Finding the shear strain between [100] and [010] that gives Sc3Al3In2N8 (C2/m) the minimum direct gap I want

The question is at which shear strain between [100] and [010] the minimum direct gap of Sc3Al3In2N8 (C2/m) reaches 1.493 eV, within 0.004 eV, and PBEsol calculations in VASP 6.6.1 are used to find it. We can run the calculation at 0, +1.12, +2.25 and +3.38 % and at no other setting.

At 0 %, the first result is 1.578 eV. The first run used the setting at the very end of the range, and its result was too high, so the search continued with the settings on the only side left, beginning with +2.25 %. It gave 1.533 eV. A straight line through the last two runs reaches the target at about +4.2 %. The nearest available setting is +3.38 %, which gives 1.494 eV. This is close enough to the target of 1.493 eV, and the search ends after three runs.